I want to find, among 11 films that contain yttrium, one with a band gap of 0.391 eV, within 0.060 eV. I compute the candidates one after another with PBE in VASP 6.6.1. For each candidate the mean nearest-neighbour distance is available from earlier calculations and is listed here.

```
candidate	crystal structure	film	mean nearest-neighbour distance (Å)
YSc2AlIn2N6(110)	–	10 Å, Al at the surface	2.116
YIn2N3(001)	Immm	14.9 Å	2.310
LaY3P4(100)	I4/mmm	5.8 Å	2.779
YSc2Al2N5(100)	C2/m	18.4 Å	2.063
YSc4N5(010)	Immm	6.9 Å	2.236
YSb(001)	rock salt	12.4 Å	3.060
Y2SO2(11-20)	P-3m1	7.6 Å	2.296
YSc2AlN4(110)	–	10 Å, Al at the surface	2.133
Y2Si3N4O3(100)	P-42_1m	7.6 Å	1.738
YN(001)	rock salt	7.4 Å	2.373
YSc2N3(10-10)	P-3m1	8.5 Å	2.109
```

I guide the choice by a trend seen in earlier results for films that contain yttrium: those with a larger mean nearest-neighbour distance mostly have a smaller band gap.

For the first candidate, LaY3P4(100), the result is 0.000 eV.

Too low. The next candidate has a smaller mean nearest-neighbour distance: YN(001) (2.373 Å). The result is 0.351 eV.

This crystal is the one I was looking for, so the search ends here.